### Search over biaxial strain in the (001) plane for a target volume per atom in Rh (fcc)

This section describes a search for the biaxial strain in the (001) plane that brings the volume per atom of Rh (fcc) to 13.705 Å³, within a tolerance of 0.020 Å³. All runs used MEAM in LAMMPS 22 Jul 2025. Only the settings -3, -2, -1 and 0 % are accessible in these calculations.

A first run at −2 % gives 13.414 Å³. At this point the value is too low. It is known that stretching a crystal usually gives it more volume. Following this, we chose −1 %, which gives 13.567 Å³. The linear estimate based on the last two runs is about −0.1 %. At 0 %, the nearest setting available, the result is 13.718 Å³. This value is close enough to the target of 13.705 Å³, and no further runs are needed.